## Searching among crystals that contain selenium for a given band gap

Which of 10 crystals that contain selenium reaches a band gap of 0.39 eV, within 0.09 eV? To answer this, the band gap is calculated with RPBE in SIESTA 5.4.2, one candidate after another.

As a starting point, the table below collects the mean nearest-neighbour distance of each candidate, as obtained in earlier calculations.

| candidate | structure | mean nearest-neighbour distance (Å) |
|---|---|---|
| ZnCd5Se5S | Pm | 2.6183 |
| Mg4Se3S | R3m | 2.5868 |
| Cd2Hg2Te3Se | Cm | 2.8325 |
| Pd6Bi3SbSe4 | Cm | 2.6245 |
| MgSeO4 | Cmcm | 1.7841 |
| Cd3Pb3Te3Se2S | Cm | 2.9936 |
| Pd6BiSb3Se4 | Cm | 2.6182 |
| BeCd3Se2S2 | P3m1 | 2.4703 |
| Hg4Te3Se | P-43m | 2.7986 |
| Hg4TeSe3 | P-43m | 2.7472 |

Among crystals that contain selenium, a larger mean nearest-neighbour distance has mostly gone together with a smaller band gap in earlier results, which provides a guide for the search.

The search begins with Mg4Se3S, whose band gap comes out as 2.65 eV.

With the value too high, the next choice is Cd3Pb3Te3Se2S, which has a larger mean nearest-neighbour distance of 2.9936 Å and gives 0.35 eV.

It follows that this is the crystal being looked for, found after two runs.